Selecting from crystals that contain bismuth by Debye temperature

One candidate at a time, the Debye temperature of 13 crystals that contain bismuth is calculated with SevenNet-0+D3(BJ) in SevenNet until one lies within 10.00 K of 406.62 K. Already known for all candidates, the mean atomic mass is listed below.

```
candidate            mean atomic mass (u)
Y2Cu3BiO6 (C2/m)                       56
LiBiO3 (R-3)                           53
NaSn2BiO6 (P4/mmm)                     57
Bi3AsO7 (P-1)                          74
Sc3BiO6 (R3)                           44
InCdBiTe (R3m)                        141
LaGa2BiO6 (R3)                         58
ScGa2BiO6 (R3)                         49
In2BiSb (P-4m2)                       140
Na2Sr6BiSbO12 (R-3)                    50
In3BiO6 (R3)                           65
LiTi2BiO6 (P4/mmm)                     41
NbBiO4 (P2/c)                          61
```

Among crystals that contain bismuth, a higher mean atomic mass has mostly gone with a lower Debye temperature in earlier results. The choice of candidates follows this trend.

For NaSn2BiO6, the first candidate, the Debye temperature comes out as 461.57 K. The value lies above the target, so the search turns to a higher mean atomic mass and takes Bi3AsO7, at 74 u. This gives 294.63 K. Since the result is below the target, the next candidate has a lower mean atomic mass. The choice is LaGa2BiO6 (58 u), which gives 412.38 K. This crystal is the one the search was looking for, found after three runs.